Finding the pressure that gives Co2NiPtSi4 (Pm) a chosen lattice parameter c

This section searches for the pressure that brings the lattice parameter c of Co2NiPtSi4 (Pm) to 5.7714 Å, to within 0.0030 Å, using PBEsol calculations in GPAW. For this question the available settings are 0, 1.5, 3, 4.5 and 6 GPa. No other values can be computed.

The first run, at 0 GPa, gives 5.8018 Å. It is known that pressure usually shortens the lattice parameters. As the value obtained so far is too high, the search moves to 3 GPa, and the result there is 5.7734 Å. The result lies within the tolerance, and the search stops here.